## A crystal among crystals that contain selenium with the target volume per atom

To find which of 11 crystals that contain selenium has a volume per atom within 0.5 Å³ of 11.7 Å³, I calculated the candidates in turn with SevenNet-0, using SevenNet. I already had the mean atomic mass for all of them:

<table>
<tr><th>candidate</th><th>structure</th><th>mean atomic mass (u)</th></tr>
<tr><td>Ba2CuSe3</td><td>P-6</td><td>95.85</td></tr>
<tr><td>Cd2SeS</td><td>Pmc2_1</td><td>83.96</td></tr>
<tr><td>HfTiSe4</td><td>Pm</td><td>90.37</td></tr>
<tr><td>TiPbSe3</td><td>P4mm</td><td>98.40</td></tr>
<tr><td>ZnBe3SeO3</td><td>Pm</td><td>27.42</td></tr>
<tr><td>ZnCd4Te4Se</td><td>R3m</td><td>110.44</td></tr>
<tr><td>SnPb3Te3Se</td><td>P4/mmm</td><td>150.26</td></tr>
<tr><td>AlGaIn2Se6</td><td>Cm</td><td>80.02</td></tr>
<tr><td>SnSe</td><td>rock salt</td><td>98.84</td></tr>
<tr><td>Mg2PbTe2Se</td><td>Cm</td><td>98.33</td></tr>
<tr><td>Ge2TeSe</td><td>Cm</td><td>87.96</td></tr>
</table>

I chose with one rule in mind: for crystals that contain selenium, earlier results show the mean atomic mass and the volume per atom mostly rise together, so a higher mean atomic mass points to a larger volume per atom.

For AlGaIn2Se6, my first calculation, I got 25.3 Å³. Too high. Next I took ZnBe3SeO3, whose mean atomic mass is lower (27.42 u), and got 11.5 Å³. ZnBe3SeO3 meets the target with 11.5 Å³. It took two runs.